Here is how I searched 9 crystals that contain cadmium for an effective hole mass of 1.068 mₑ, within 0.020 mₑ. The runs used r2SCAN+D3(BJ) in VASP 6.6.1, one candidate at a time. Before these runs, the structures were relaxed with a different method, r2SCAN. Here is the minimum direct gap of each candidate from earlier calculations.

```
candidate	structure	minimum direct gap (eV)
CdAg2HgAs2S6	P1	1.724
Zn3CdO4	Pmm2	0.680
Cd3HgSe2S2	Pmm2	0.716
Cd4TeSe2S	Pmm2	0.828
MgZn2CdO4	Pm	1.194
Zn3CdO4	Cm	0.752
Cd5Te4Se	I-4	1.093
Cd5Te2SeS2	R3m	0.435
Zn2Cd2SeS3	R3m	0.967
```

Among crystals that contain cadmium, a larger minimum direct gap mostly goes with a larger effective hole mass. That guides the choice here.

Zn3CdO4 (Pmm2) came first, with a result of 0.383 mₑ. Too low. Next was CdAg2HgAs2S6, with a larger minimum direct gap of 1.724 eV. The result was 1.074 mₑ. That matches 1.068 mₑ within the tolerance. This is the one. It took two runs.